### Share of Pt replaced by Cu as a means of setting the density of Pt (fcc)

The aim is to find the share of Pt replaced by Cu at which Pt (fcc) has a density of 13.4 g/cm³, to within 0.6 g/cm³. Calculations were carried out with PBEsol in VASP. Only the following settings can be computed: 0, 25, 50, 75 and 100 %.

Starting at 25 %, the calculation returns 19.0 g/cm³. As the value exceeds the target and the direction is not yet known, the next run is placed at 0 %. It gives 21.6 g/cm³.

A linear estimate from the last two results places the target near 79 %, so the next run is made at 75 %, yielding 13.0 g/cm³. This result is close enough to the target, within the stated tolerance, and the search ends at this point.